Question: which of 12 crystals that contain copper has a Fermi velocity of 3.31 ×10⁵ m/s, within 0.30 ×10⁵ m/s? The Fermi velocity is calculated with PBE in the unnamed plane-wave code, one candidate at a time. Values of the mean nearest-neighbour distance from earlier calculations are given for each candidate in the table below.

| candidate | structure | mean nearest-neighbour distance (Å) |
|---|---|---|
| ZnCuIN | R3m | 2.309 |
| NiCuAgPd | Cm | 2.639 |
| Hf2CuPt | P4/mmm | 2.838 |
| ZnCuO2 | P-4m2 | 1.985 |
| InCu2Sb | P-6m2 | 2.627 |
| Cu2SeO | P-6m2 | 2.302 |
| VNiCu | Imm2 | 2.522 |
| ZrCu | CsCl type | 2.833 |
| NiCuRh | Fmm2 | 2.487 |
| Ni2CuSn | Heusler | 2.595 |
| AlCu2Au | Heusler | 2.641 |
| NiCuAgSn | F-43m | 2.717 |

For crystals that contain copper, earlier results indicate that the Fermi velocity is mostly higher when the mean nearest-neighbour distance is larger. This is used to select candidates.

1. Run 1: AlCu2Au, Fermi velocity 12.29 ×10⁵ m/s.
2. Since the result exceeds the target, the search turns to Cu2SeO, whose mean nearest-neighbour distance is smaller, at 2.302 Å. Its result is 2.65 ×10⁵ m/s.
3. The straight line through the two latest results reaches the target near a mean nearest-neighbour distance of 2.325 Å. The nearest candidate left is ZnCuIN, at 2.309 Å, which gives 2.67 ×10⁵ m/s.
4. Too low. Moving to a larger mean nearest-neighbour distance, NiCuRh (2.487 Å) is calculated next and gives 2.73 ×10⁵ m/s.
5. The result is too low. VNiCu, with a larger mean nearest-neighbour distance of 2.522 Å, follows and gives 3.43 ×10⁵ m/s.

VNiCu gives 3.43 ×10⁵ m/s and so meets the target.